## Crystals of three elements screened by longitudinal speed of sound

The search covers 10 crystals of three elements. Goal: a longitudinal speed of sound of 5.261 km/s, within 0.100 km/s. Each candidate is run separately with MACE-MPA-0 in MACE.

The mean atomic mass is already known for every candidate:

```
candidate           mean atomic mass (u)
AlNO4 (I-4)                           17
Ta4Co7Ge6 (Im-3m)                     92
FeCoB2 (Amm2)                         34
TaNbW4 (Cmmm)                        168
Sr6GaN5 (P6_3/mcm)                    55
Mn2AlCu (Pmmm)                        50
NaGa6Pd (P4/mmm)                      68
CrAlNi6 (P4/mmm)                      54
NbCrC2 (P-6m2)                        42
Ta3VC2 (P6_3/mmc)                    103
```

For crystals of three elements, a higher mean atomic mass has mostly come with a lower longitudinal speed of sound in earlier results, and the choice uses this.

First up: NbCrC2. Result: 8.033 km/s.

The last result is above the target, so the search moves to a higher mean atomic mass. TaNbW4, with 168 u, gives 5.325 km/s.

That matches 5.261 km/s within the tolerance, so this is the crystal.